## Minimum direct gap of Si4SnC5 (R3m) as a function of biaxial strain in the (0001) plane

Calculations in VASP with PBEsol are used here. They should find the biaxial strain in the (0001) plane at which Si4SnC5 (R3m) reaches a minimum direct gap of 2.455 eV, within 0.010 eV. Only a limited set of settings is available. It consists of -1.5, 0, +1.5 and +3 %.

First try: +3 %. This gives 2.491 eV. The first run used the setting at one end of the range. Its result was too high. Only settings on one side remain, so +1.5 % comes next. It gives 2.455 eV. This is within the tolerance. The search ends.